Calculations with PET-MAD-S 1.6+D3(BJ), run in UPET, were set up to find the pressure at which the lattice parameter a of AlBN2 (P-6m2) reached 2.8545 Å, give or take 0.0010 Å. Only a fixed set of settings was available for the simulations: 0, 2, 4 and 8 GPa.

At 0 GPa, the starting point, the result was 2.8618 Å. With the current value too high, the search drew on a basic fact: pressure usually shortens the lattice parameters. Following it, the next run was made at 2 GPa and gave 2.8545 Å. This result fell within the tolerance, so no further runs were needed. In all, the search took two runs.